The question was which of 9 crystals of two elements would reach a mean nearest-neighbour distance of 1.88 Å, to within 0.04 Å. To answer it, the mean nearest-neighbour distance was calculated for one candidate after another with AM05, using ABINIT 10.8.3.

Before the search began, the mean atomic mass of each candidate was known. It is given below.

| candidate | structure | mean atomic mass (u) |
|---|---|---|
| GeC | zinc blende | 42 |
| AlNi | CsCl type | 43 |
| GaF3 | ReO3 type | 32 |
| SrB6 | Pm-3m | 22 |
| SnSe | rock salt | 99 |
| TaAl | WC type | 104 |
| AgF | rock salt | 63 |
| BN | wurtzite | 12 |
| SrS | rock salt | 60 |

Among crystals of two elements, a higher mean atomic mass had mostly come with a larger mean nearest-neighbour distance in earlier results, so this trend was followed when picking candidates. The first calculation was for AgF, and the result was 2.46 Å. Since the result was above the target, I moved to a lower mean atomic mass and took GaF3 (32 u). This gave 1.89 Å. This matched the target of 1.88 Å, and the search was stopped.